# Mean nearest-neighbour distance of Cs2TiCu2Se4 (P4_2/mcm) as a function of biaxial strain in the (001) plane

PBEsol calculations in GPAW locate the biaxial strain in the (001) plane that gives Cs2TiCu2Se4 (P4_2/mcm) a mean nearest-neighbour distance of 2.6695 Å, within 0.0008 Å. The available runs cover -3, -2, -1 and 0 % and no settings in between.

The search begins at 0 %, which gives 2.6848 Å. The current result is too high, and stretching a crystal usually moves its atoms apart. The search therefore tries -2 % next and obtains 2.6743 Å. A straight line through the last two runs reaches the target at about -2.9 %. The nearest available setting is -3 %, which gives 2.6693 Å. This lies within the tolerance around the target of 2.6695 Å, so the search stops after three runs.